The aim is to find, among 8 crystals of space group C222 that contain tin, one with a volume per atom of 22.401 Å³ to within 0.400 Å³. Candidates are calculated one after another using PET-MAD-S 1.6 in UPET.

For all candidates, the mean atomic mass is known already, as listed here.

\begin{tabular}{lr}
\hline
candidate & mean atomic mass (u) \\
\hline
Sc4GeSnTe8 & 99 \\
CuAuSn8 & 121 \\
HfSn3O8 & 55 \\
SiGeSn2 & 85 \\
ZnNiSn8 & 107 \\
Si2SnO6 & 30 \\
AuPdSn8 & 125 \\
AuHgSn8 & 135 \\
\hline
\end{tabular}

Guided by earlier results for crystals of space group C222 that contain tin, in which a higher mean atomic mass mostly came with a larger volume per atom, the search picks its candidates accordingly.

First in line is AuHgSn8. Its calculated volume per atom is 26.437 Å³.

Because the last result is too high, ZnNiSn8 is chosen next for its lower mean atomic mass, 107 u. It yields 24.152 Å³.

A linear estimate puts the target at a mean atomic mass of about 86 u. Of the remaining crystals, SiGeSn2 is nearest, at 85 u, and it yields 22.598 Å³.

With this value inside the tolerance, the search is complete after three runs.